The question addressed was at which share of Ge replaced by Si the lattice parameter c of KNaAl2Ge2 (P4mm) attains 8.321 Å, within 0.004 Å. It was answered by PET-OMat-S calculations performed with UPET. Only the settings 0, 6.25, 12.5 and 25 % can be used for the runs.

At 6.25 %, a value of 8.296 Å was obtained in the first run. The first value lies below the target. To establish which way to proceed, a second run was carried out at 0 %. The result was 8.322 Å.

The tolerance is met, and the search is concluded with two runs in total. Interpolation between the runs places the exact target of 8.321 Å at about 0.24 %.